### Picking one of the crystals that contain gallium by its minimum direct gap

The question was which of 12 crystals that contain gallium had a minimum direct gap of 3.0 eV, within 0.1 eV. We calculated the minimum direct gap one candidate at a time, with r2SCAN+D4 in VASP. The geometries came from an earlier relaxation with PBE.

The table below lists the known mean atomic mass of each candidate.

```
candidate           mean atomic mass (u)
Lu2GaInO6 (P-6m2)                   63.0
Al3GaSbAs2P (Amm2)                  56.7
Al3GaP4 (P-43m)                     34.3
CaGa2P2 (P6_3/mmc)                  48.3
Ga2CdO4 (spinel)                    45.1
MgGa2O4 (R3m)                       32.5
GaInP2 (Cm)                         61.6
Ga3AlAs4 (P3m1)                     67.0
Al2GaInO6 (P-6m2)                   33.5
GaIn3As2P2 (P-4m2)                  78.2
Li4GaIn3Se8 (R3m)                   67.1
GaInBi2O6 (P-6m2)                   69.8
```

Earlier results for crystals that contain gallium showed a pattern. Those with a higher mean atomic mass mostly had a smaller minimum direct gap. This guided the choice.

1. First came Al3GaSbAs2P. Its minimum direct gap was 1.0 eV.
2. That was too low. So a crystal with a lower mean atomic mass came next: MgGa2O4, with 32.5 u. It gave 3.0 eV.

That result lay within the tolerance. This was the crystal looked for, found after two runs.